We searched for the biaxial strain in the (001) plane that gave Ni2SiGe (P2_1/m) a density of 7.041 g/cm³, within 0.005 g/cm³. The calculations used SevenNet-0 in SevenNet. Runs were possible only at -2, -1, 0, +1 and +2 %.

The first run was at 0 %. It gave 7.025 g/cm³. We had a value that was too low. The physics was clear: stretching a crystal usually lowers its density. So −1 % came next. Its result was 7.050 g/cm³. We stopped here. The neighbours −1 % and 0 % gave results on either side of the target of 7.041 g/cm³, but both fell outside the tolerance. The closer was −1 %, at 7.050 g/cm³. Interpolating linearly between them gave roughly −0.6 %.